# Finding the pressure that gives Cu2O (Pn-3m) a chosen density

We want to find the pressure at which Cu2O (Pn-3m) has a density of 6.57 g/cm³, with a tolerance of 0.02 g/cm³. To do this, we run PET-OMAD-S calculations in UPET at several settings. The calculations can only be run at the following settings: 0, 3, 6 and 9 GPa.

The first run, at 0 GPa, gives 6.30 g/cm³. The result so far is too low. Since pressure raises the density, the next setting should lie on the side that corrects this, so we ran 6 GPa, which gave 6.57 g/cm³. That is close enough to the target of 6.57 g/cm³, and no further runs were needed. In total the search took two runs.